Finding the biaxial strain in the (0001) plane for a target in-plane stress in In2SeS (P-6m2)

We look for the biaxial strain in the (0001) plane at which In2SeS (P-6m2) has an in-plane stress of 1.6 GPa. A deviation of up to 0.2 GPa is accepted. The calculations use rev-vdW-DF2 in VASP. The available settings are limited to -2, -1, +1 and +2 %.

The first setting tried is −2 %. The calculation gives −1.7 GPa. The current value is too low. From physics, more stretching needs more tensile stress. The search therefore moves to +1 %. This run gives 0.8 GPa.

By a linear estimate, the target lies at about +2.0 %. We take the nearest available setting, +2 %. The result is 1.5 GPa. This is within the tolerance of the target. The search stops here.